**A target Young's modulus in crystals of space group P-6m2 that contain molybdenum**

So we have 8 crystals of space group P-6m2 that contain molybdenum to pick from. Target Young's modulus: 231.8 GPa, tolerance 7.0 GPa. Calculations are MACE-MPA-0 in MACE, one crystal at a time. First, the mean nearest-neighbour distance of each candidate. These come from earlier calculations.

```
candidate  mean nearest-neighbour distance (Å)
TaCrMo2N4                               2.1496
HfMo2N3                                 2.2130
Co6WMo                                  2.4926
NbCrMo2N4                               2.1509
Zr3MoN4                                 2.2598
VCrMo2N4                                2.0902
Ni6WMo                                  2.5618
Co3Ni3WMo                               2.5169
```

Earlier results on crystals of space group P-6m2 that contain molybdenum tell us something. Mean nearest-neighbour distances and Young's moduli mostly move in opposite directions there. A larger mean nearest-neighbour distance points to a lower Young's modulus. That guides the search. Let's begin with HfMo2N3. We get 394.9 GPa. The value is too high, so we move to a larger mean nearest-neighbour distance. We take Ni6WMo (2.5618 Å) and get 232.7 GPa. Good. This is the crystal we wanted.